## Search over pressure for a prescribed lattice parameter a of FeNiPdPt (Pmmm)

The question is at which pressure the lattice parameter a of FeNiPdPt (Pmmm) equals 3.603 Å, to within 0.009 Å. It is answered by PBE calculations carried out in VASP. Runs are available only at the following settings: 0, 4, 8 and 16 GPa.

At 0 GPa, the calculated value is 3.673 Å.

As pressure usually shortens the lattice parameters, a value that is too high indicates on which side to continue. The next run uses 4 GPa and yields 3.647 Å.

Assuming a linear dependence between the last two runs gives 10.8 GPa. The closest setting available, 8 GPa, yields 3.623 Å.

Direction correct, step insufficient. Next run at 16 GPa: 3.580 Å.

The search ends without a setting that satisfies the tolerance. Adjacent settings 8 GPa and 16 GPa bracket the target of 3.603 Å, but both miss it by more than the tolerance. 8 GPa comes closest, with 3.623 Å. By linear interpolation, the target would be reached at about 11.7 GPa.